**Screening crystals that contain phosphorus by band gap**

We search 11 crystals that contain phosphorus for a band gap of 0.76 eV. The tolerance is 0.07 eV. Candidates are calculated one at a time with RPBE in GPAW 26.7.0. The atomic positions and cells had already been relaxed with PBEsol. For each candidate, the mean atomic mass is already known:

<table>
<tr><th>candidate</th><th>mean atomic mass (u)</th></tr>
<tr><td>Al3GaIn4P8 (P3m1)</td><td>54</td></tr>
<tr><td>Al3Ga2P5 (Imm2)</td><td>38</td></tr>
<tr><td>AlP (wurtzite)</td><td>29</td></tr>
<tr><td>GaIn4AsP4 (Cm)</td><td>73</td></tr>
<tr><td>B2PN (P3m1)</td><td>17</td></tr>
<tr><td>ZnHg5BiAsP2 (Amm2)</td><td>141</td></tr>
<tr><td>Hg2PF (R3m)</td><td>113</td></tr>
<tr><td>Li3Ag3AsP (P3m1)</td><td>56</td></tr>
<tr><td>Mg5Co9P7 (P-6)</td><td>41</td></tr>
<tr><td>BPC2 (P222_1)</td><td>16</td></tr>
<tr><td>AlGa3SbAs2P (Pm)</td><td>67</td></tr>
</table>

Earlier results on crystals that contain phosphorus help here. Where the mean atomic mass is higher, the band gap is mostly smaller. The next candidate is chosen on this basis.

1. Starting with Li3Ag3AsP, we obtain 0.00 eV.
2. We are below the target. We pick a crystal with a lower mean atomic mass. That is BPC2, with 16 u, and it gives 0.73 eV.

The target was 0.76 eV. This crystal meets it, so the search stops here.